Candidates: 13 crystals that contain sodium. The band gap of each is calculated in turn with PBEsol in VASP until one reaches 0.597 eV within 0.100 eV.

Mean nearest-neighbour distance for each candidate, from earlier calculations:

```
candidate              mean nearest-neighbour distance (Å)
NaPb (P4/mmm)                                        3.330
Na2CuPbBr6 (Fm-3m)                                   2.811
NaAlGe (half-Heusler)                                2.732
NaCoCl3 (Cmcm)                                       2.477
Na3VSe4 (I-43m)                                      2.545
Na2ZrSe3 (P-1)                                       2.669
RbNaF2 (R-3m)                                        2.498
NaTlO2 (R-3m)                                        2.344
Na2AlGaO4 (Pc)                                       1.922
KNa2BN2 (I4/mmm)                                     1.980
NaBiF6 (R-3)                                         2.054
Na6S5O (P3)                                          2.260
NaSbN2 (I-42d)                                       2.113
```

The choice of candidate follows a trend seen in earlier results for crystals that contain sodium. There, a larger mean nearest-neighbour distance mostly comes with a smaller band gap. Candidate 1: KNa2BN2. Result: 1.909 eV. To bring the value down, a crystal with a larger mean nearest-neighbour distance is taken: Na6S5O, at 2.260 Å. Its result is 0.934 eV. A straight line through the last two results places the target at a mean nearest-neighbour distance of about 2.357 Å. Of the remaining candidates, NaTlO2 is nearest, at 2.344 Å, and gives 0.641 eV. This crystal meets the target of 0.597 eV within tolerance. The search ends after three runs.